For Bi2Te3 (R-3m), the task is to tune the strain along [1-100] under uniaxial stress until the density is 7.64 g/cm³, within 0.01 g/cm³. Each setting is calculated with r2SCAN+D3(BJ) in VASP 6.6.1. The available settings are -3.6, -2.4, -1.2 and 0 %, and any answer must come from this list.

The search begins at 0 %, with a result of 7.61 g/cm³.

Our current value was too low. Physics helps here: stretching a crystal usually lowers its density. That fixes the side of the next setting, -1.2 %, and the run there gave 7.64 g/cm³.

This result is inside the tolerance, so the search is complete.